The question here is which pressure gives Si3Ge3N8 (P-6) a band gap of 3.308 eV, within 0.040 eV. We calculate the band gap with PBE, using GPAW 26.7.0. The calculations are possible at 0, 5, 10, 15 and 20 GPa and at no other setting.

At 15 GPa, our first run yields 3.696 eV. The value lies above the target. Since a single run does not tell us the direction, we try 5 GPa next and obtain 3.289 eV. Since the value is within the tolerance, the search ends. By interpolation between the runs, the value of exactly 3.308 eV corresponds to about 5.47 GPa.